Among 12 crystals that contain indium, a crystal with a minimum direct gap of 0.92 eV ± 0.04 eV is sought. Candidates are calculated one after another using VASP 6.6.1 at the r2SCAN+D3(BJ) level. Prior to these calculations, the structures had been relaxed using PBEsol. The table below lists the candidates together with their mean atomic mass, which is available beforehand.

| candidate | structure | mean atomic mass (u) |
|---|---|---|
| Al2GaInSe6 | R3 | 71.2 |
| AlIn2N3 | Cmc2_1 | 49.8 |
| GaInN2 | P-4m2 | 53.1 |
| InAlSb2 | P-4m2 | 96.3 |
| Ga2In3As2P3 | Imm2 | 72.7 |
| Ga3InAs4 | Amm2 | 78.0 |
| InAs | wurtzite | 94.9 |
| In5As4P | R3m | 90.5 |
| NaInO2 | R-3m | 42.5 |
| Al2In4As3P3 | Pmm2 | 69.2 |
| Ga3InN4 | P-43m | 47.5 |
| InAlSb2 | Pmc2_1 | 96.3 |

In earlier results for crystals that contain indium, the mean atomic mass and the minimum direct gap mostly move in opposite directions: a higher mean atomic mass goes with a smaller minimum direct gap. This trend is used in selecting the next candidate.

The search begins with Ga3InAs4, giving 0.38 eV.

As the last result is too low, AlIn2N3, with a lower mean atomic mass (49.8 u), was calculated next and gave 1.39 eV.

A straight line through the last two results put the target at a mean atomic mass of about 62.9 u. Of the remaining candidates, Al2In4As3P3 came nearest (69.2 u) and gave 1.19 eV.

As the last result is too high, Ga2In3As2P3, with a higher mean atomic mass (72.7 u), was calculated next and gave 0.80 eV.

Joining the last two results by a straight line, the target corresponds to a mean atomic mass of approximately 71.6 u. The calculation for Al2GaInSe6, the nearest remaining candidate at 71.2 u, gave 0.94 eV.

The result lies within the tolerance, and the crystal is taken as the one that was looked for.